The target is a density of 6.869 g/cm³ for RbHf2GaO6 (P4/mmm), within 0.020 g/cm³, and the setting to find is the biaxial strain in the (110) plane. The runs used r2SCAN in VASP. Settings other than 0, +1.5, +3 and +4.5 % cannot be run.

At +3 %, the first run gives 6.716 g/cm³.

The value so far is too low. Since stretching a crystal usually lowers its density, the next run was +1.5 %, which gave 6.862 g/cm³.

That is within the tolerance of the target, so the search ends here.